**Pd2Ge (P-62m): setting the mean nearest-neighbour distance by share of Ge replaced by Si**

At what share of Ge replaced by Si does the mean nearest-neighbour distance of Pd2Ge (P-62m) reach 2.4811 Å, within 0.0010 Å? Calculations with PBEsol in GPAW answer this. The choice of settings is fixed. Calculations can be done at 0, 33.3, 66.7 and 100 %, and at no other values.

The search begins at 100 %, with a result of 2.4629 Å.

Because the first run sat at the end of the range and came out too low, only one side can be searched. 33.3 % is tried next. It yields 2.4811 Å.

The search ends at 33.3 %. Its value of 2.4811 Å lies within the tolerance. Total: two runs.